The target is a band gap of 1.65 eV within 0.06 eV. Candidates are 15 crystals of space group P3m1, calculated successively with AM05 in Elk 10.4.9. All crystal structures had been relaxed with PBEsol prior to these calculations. Known values of mean atomic mass for all candidates are given below.

| candidate | mean atomic mass (u) |
|---|---|
| YScInN3 | 48.5 |
| TaNbC | 95.3 |
| TaNbC2 | 74.5 |
| ZrHfSO | 79.4 |
| In3SbAsP | 95.4 |
| Ga3SbAsP | 72.8 |
| Al3SbAsP | 51.4 |
| SiC | 20.0 |
| In2CS | 68.4 |
| GaAlP2 | 39.7 |
| ZnCdSeS | 72.2 |
| TiSiC2 | 25.0 |
| InAlSb2 | 96.3 |
| AlInAsP | 61.9 |
| TaMoCN | 75.7 |

Among crystals of space group P3m1, a higher mean atomic mass has mostly gone with a smaller band gap in earlier results, and this guides the search.

1. We start with ZrHfSO, whose band gap comes out as 0.00 eV.
2. The value is too low. SiC, with a lower mean atomic mass (20.0 u), gives 1.64 eV.

This crystal is the one sought, and the search ends.